The aim is a lattice parameter c of 2.834 Å (tolerance 0.007 Å) for InCuH2O2 (P-4m2), to be reached by varying the pressure. Calculations use PBE in VASP. Runs can be carried out only at 0, 2, 4, 6 and 8 GPa, with no intermediate settings.

The first run, at 0 GPa, gives 2.888 Å. The value obtained so far is too high. It is known that pressure usually shortens the lattice parameters, so the search moves to 4 GPa and obtains 2.813 Å. The last two results, joined by a straight line, meet the target at roughly 2.9 GPa. At 2 GPa, the nearest setting, the calculation yields 2.847 Å. No available setting meets the tolerance. The target 2.834 Å falls between the results for 2 GPa and 4 GPa, of which 2 GPa comes closest at 2.847 Å, and a straight line between them reaches the target near 2.8 GPa.